Progress report: searching crystals that contain barium for a chosen transverse speed of sound

Among 13 crystals that contain barium, we want one with a transverse speed of sound of 2.9 km/s, accepting a deviation of up to 0.1 km/s. The candidates are run one by one with PBE in VASP. The mean atomic mass is already known for each candidate and is listed in the table below.

```
candidate           mean atomic mass (u)
Ba2Se3S (P1)                          91
BaCaHf2O6 (Pmm2)                      63
Ba2BiSbO6 (Fm-3m)                     70
Ba2TaInO6 (P4/mmm)                    67
BaHg (CsCl type)                     169
BaMg4Si3 (P4/mmm)                     40
BaZn (CsCl type)                     101
BaCaSn2O6 (Fm-3m)                     51
BaMg2P2 (P-3m1)                       50
BaI2 (fluorite)                      130
BaSe (rock salt)                     108
Ba2HfPbO6 (Fm-3m)                     76
Ba4Se3S (Pm-3m)                      102
```

For crystals that contain barium, previous results suggest that the mean atomic mass and the transverse speed of sound tend to move in opposite directions: a higher mean atomic mass mostly means a lower transverse speed of sound. The search makes use of this.

For the first candidate, BaZn, the result is 1.8 km/s.

Too low. We therefore moved to a lower mean atomic mass and took BaCaHf2O6, with 63 u. It yields 3.2 km/s.

A straight line through the last two results puts the target at a mean atomic mass of about 71 u. Of the remaining candidates, Ba2BiSbO6 (70 u) comes nearest, and it gives 2.9 km/s.

That matches the target of 2.9 km/s within the tolerance, and the search ends after three runs.